Which of 14 crystals that contain manganese has a maximum atomic spin moment of 1.658 μB, within 0.100 μB? You calculate the maximum atomic spin moment for one candidate at a time with PBEsol in the unnamed plane-wave code.

Earlier calculations give the mean nearest-neighbour distance for every candidate. We collect these values in the following table.

| candidate | mean nearest-neighbour distance (Å) |
|---|---|
| MnFe2Ni5Ir4 (Pmmm) | 2.5332 |
| MnFeCoNi5 (P4/mmm) | 2.4551 |
| Ba2VMnO6 (P4/mmm) | 2.0872 |
| Mn4Si3Ge (R3) | 2.2818 |
| MnAg2N2 (P-3m1) | 2.1641 |
| MnFeCo4Ni2 (P3m1) | 2.4187 |
| La2MnGaO6 (R-3) | 2.0615 |
| MnFeNi5Pd (Immm) | 2.5198 |
| Mn2AlB2 (Cmmm) | 1.9910 |
| K6MnCl8 (Fm-3m) | 2.8287 |
| Mn2GaCo4Si (R-3m) | 2.3841 |
| Mn2Ir7 (P-31m) | 2.6092 |
| MnTe (rock salt) | 2.7944 |
| TaMnB2 (Amm2) | 2.0351 |

Earlier results for crystals that contain manganese show that a larger mean nearest-neighbour distance mostly goes with a larger maximum atomic spin moment. We use this to choose the next candidate.

1. The first candidate is MnFeNi5Pd, and its maximum atomic spin moment comes out as 3.197 μB.
2. To bring the value down, you take MnAg2N2, with a smaller mean nearest-neighbour distance (2.1641 Å), and obtain 2.204 μB.
3. Since the value exceeds the target, TaMnB2 comes next, with a smaller mean nearest-neighbour distance of 2.0351 Å. It gives 1.625 μB.

That matches the target of 1.658 μB, and the search ends after three runs.